The task is to find a strain along [110] under uniaxial stress for SiO2 (rutile). At that strain along [110] under uniaxial stress, the minimum direct gap should be 6.14 eV, within 0.01 eV. Calculations with rSCAN in Quantum ESPRESSO answer this. The geometries were not relaxed in this step. They had been relaxed with PBEsol before. The settings at which a calculation may be performed are restricted to -3.6, -2.4, -1.2 and 0 %.

The first run is at 0 %. It gives 6.03 eV. The first run used a setting at one end of the range. Its result was too low. Only settings on one side remain. The next run uses -2.4 %. It gives 6.24 eV.

Draw a straight line through the last two results. It meets the target near -1.3 %. The closest setting is -1.2 %, which gives 6.14 eV. The target is met within the tolerance. That ends the search after three runs.